The question here is what pressure brings the density of MgS (rock salt) to 2.901 g/cm³, to within 0.020 g/cm³. Calculations with PW91 in Quantum ESPRESSO 7.5 answer it. Calculations were possible at 0, 5, 10 and 15 GPa, and at no other settings.

Starting point 0 GPa, result 2.613 g/cm³. Pressure raises the density. Given that the value is too low, 10 GPa is the sensible next setting, and it gives 2.913 g/cm³. Done. At 10 GPa the result is 2.913 g/cm³, within range of 2.901 g/cm³, after two runs.